## Which of the crystals of space group P4/mmm has the wanted degree of spin polarisation near the Fermi level?

This example searches among 15 crystals of space group P4/mmm. The goal is a degree of spin polarisation near the Fermi level of 102 %, within 3 %. Each run calculates one candidate with r2SCAN+rVV10 in VASP 6.6.1. Structure relaxation was done earlier, with PBE.

We start from the mean atomic mass, which is known for all candidates:

```
candidate  mean atomic mass (u)
MnPt                     125.01
SrFeCO2                   37.49
MnNi                      56.82
MnPd                      80.68
BaSrRu2O6                 52.31
YTiAl2O6                  28.67
CoPt                     127.01
MnAl                      40.96
Ti4NiIr5                 121.13
CaCoO2                    32.75
Mn2ZnNi                   58.49
CoCu2Ag                   73.47
AlFeNi6                   54.37
AlNi6Ru                   60.03
Ru6SiGe                   88.39
```

To choose, we look at earlier results for crystals of space group P4/mmm. There, a lower degree of spin polarisation near the Fermi level mostly goes with a higher mean atomic mass.

Start with AlFeNi6. Its degree of spin polarisation near the Fermi level is 53 %. We are too low. A crystal with a lower mean atomic mass should help. YTiAl2O6 has 28.67 u and gives 100 %. This matches the target of 102 %, so this crystal is the answer.